Finding the biaxial strain in the (100) plane that gives Cu2AgSn (Amm2) a chosen in-plane stress

The aim here is to find the biaxial strain in the (100) plane at which Cu2AgSn (Amm2) has an in-plane stress of 0.8 GPa, within 0.2 GPa. The in-plane stress was calculated with PBEsol in VASP. The setting can take only the values -1.5, -0.75, +0.75 and +1.5 %, and no other values were available for the calculations.

At +1.5 %, the first calculation yields 1.8 GPa. At this point the value is too high. It is known that more stretching needs more tensile stress. Following this, we chose -0.75 %, which gives -1.0 GPa.

The linear estimate based on the last two runs is about +0.70 %. At +0.75 %, the nearest setting available, the result is 0.9 GPa. This is within the tolerance, so the search is complete.

The following table gives the complete list of runs, kept in the order in which they were done.

| strain (%) | in-plane stress (GPa) |
|---|---|
| 1.5 | 1.8 |
| -0.75 | -1.0 |
| 0.75 | 0.9 |